Using r2SCAN in the unnamed plane-wave code, we look for the pressure that brings the Drude plasma energy of HfN (rock salt) to 9.583 eV, within 0.020 eV. The runs are restricted to 0, 5, 10 and 20 GPa. No other settings can be used.

We start at 0 GPa, which gives 9.350 eV. With the first run at the end of the available range and its result too low, the search can only move one way. Next is 10 GPa, which gives 9.585 eV. That is close enough to the target of 9.583 eV, and the search stops after two runs. An interpolation between the runs puts exactly 9.583 eV at roughly 9.91 GPa.